Screening crystals of space group P1 by volume per atom

Which of the 15 crystals of space group P1 has a volume per atom of 24.40 Å³, give or take 0.50 Å³? I checked one candidate at a time with HSE06 calculations in VASP. Below is the mean atomic mass of each candidate, which was known beforehand.

| candidate | mean atomic mass (u) |
|---|---|
| ZnCu2GeS4 | 49 |
| Zn4PC4N7 | 27 |
| BeCu2GeTe3Se | 84 |
| Al5Ga3P4N4 | 33 |
| ZnCuAgSnSe4 | 84 |
| CdCu2GeS4 | 55 |
| Ga4Te5Se | 100 |
| BeCu2GeTeSe3 | 72 |
| Al3Ga5P4N4 | 38 |
| Be2SiGeAs2P2 | 41 |
| Be2SiSnSbAs3 | 64 |
| Mg2AsP7 | 34 |
| Al2TeSe2 | 68 |
| AlGa3Te2Se2S2 | 71 |
| HfTi3Se8 | 79 |

Among crystals of space group P1, a higher mean atomic mass has mostly gone with a larger volume per atom in earlier results. That steered which candidate I picked next.

The first candidate was ZnCu2GeS4, and its volume per atom came out as 18.87 Å³.

That is too low, so the next candidate needed a higher mean atomic mass: BeCu2GeTeSe3, with 72 u. It gave 21.67 Å³.

Going by a straight line through the last two results, a mean atomic mass of about 94 u should hit the target. That made Ga4Te5Se, with 100 u, the next choice, and it gave 31.18 Å³.

A linear estimate from the last two results gives a mean atomic mass of about 80 u. The nearest candidate still left was HfTi3Se8 (79 u), which gave 20.69 Å³.

Since the result was too low, I moved to a crystal with a higher mean atomic mass, BeCu2GeTe3Se (84 u), and got 24.31 Å³.

Since this is within the tolerance, this crystal is the answer, found after five runs.